We look for the strain along [010] under uniaxial stress at which CoNi5Ir2Si8 (Pm) has a transverse strain of -0.43 %, within 0.08 %, and run PBE calculations in VASP 6.6.1 to find it. Runs exist only at the following settings: -2, -1, +1 and +2 %.

We start at -1 % and obtain 0.42 %.

The current value is too high, and a crystal that is stretched in one direction usually shrinks across it. The search therefore continues with +2 %, where it finds -0.78 %.

Drawing a straight line through the last two results, we expect the target at about +1.1 %. The run at +1 %, the nearest option, yields -0.40 %.

This value falls within the tolerance of the target, so the search ends here after three runs.